This section traces a search for the strain along [111] under uniaxial stress at which the Fermi velocity of MnCoRhGe (F-43m) equals 6.413 ×10⁵ m/s, within 0.006 ×10⁵ m/s, based on v2-sregTM calculations performed in VASP 6.6.1. All calculations start from crystal structures that were first relaxed with PBEsol. It should be kept in mind that the calculations were restricted to -2, -1, 0, +1 and +2 %.

At 0 %, the initial run returns 6.387 ×10⁵ m/s. This is too low, and a single run does not show which way to go, so a second run is made at +2 %. It gives 6.314 ×10⁵ m/s. A linear estimate from the last two results places the target near -0.7 %. We therefore run at -1 %, the closest available setting, and obtain 6.412 ×10⁵ m/s. The value falls within the tolerance, and the search stops here, having used three runs.